## Setting the band gap of KF (rock salt) by adjusting the biaxial strain in the (111) plane

The question is at which biaxial strain in the (111) plane the band gap of KF (rock salt) reaches 5.703 eV, within 0.010 eV. I answered it with calculations using PBE in FLEUR. As for the grid, it covers 0, +1.2, +2.4 and +3.6 % and nothing in between, since no other settings could be run.

I began at 0 % and got 5.956 eV. With the first run at the end of the range already too high, the search could only move one way. Running +1.2 % gave 5.873 eV. Drawing a straight line through the last two points puts the target near +3.7 %. At +3.6 %, the closest setting available, the result is 5.707 eV. With that, the target is met within tolerance and no further runs are needed.